Calculations with PET-MAD-S 1.6+D3(BJ), carried out in UPET, were used to determine the pressure at which the lattice parameter c of TiSnS4 (P-3m1) equals 11.1503 Å within 0.0300 Å. Results exist for the settings 0, 1, 2 and 3 GPa only. Intermediate settings were not computed.

The run at 0 GPa, the first of the series, gives 11.5719 Å.

As pressure usually shortens the lattice parameters, and the value obtained so far was too high, the search continued with 2 GPa. The result was 11.1979 Å.

The direction was correct, but the target was not yet reached. At 3 GPa, the result is 11.0639 Å.

The search ends without a match. Settings 2 GPa and 3 GPa are neighbours, and their results bracket 11.1503 Å, yet both fall outside the tolerance. Linear interpolation places the target at roughly 2.4 GPa. The nearest result is that of 2 GPa, namely 11.1979 Å.